The aim is to find the biaxial strain in the (10-10) plane at which Si2SnC3 (P3m1) has a mean nearest-neighbour distance of 1.9573 Å, to within 0.0020 Å. Each trial setting is calculated with MACE-MPA-0 using MACE 0.3.16. Runs are available at -1.2, 0, +1.2 and +2.4 % and at no other settings.

We begin at 0 % and obtain 1.9327 Å.
The value obtained so far is too low. Since stretching a crystal usually moves its atoms apart, the next run uses +2.4 %, which gives 1.9559 Å.
That is within the tolerance, and the search stops here, after two runs in total.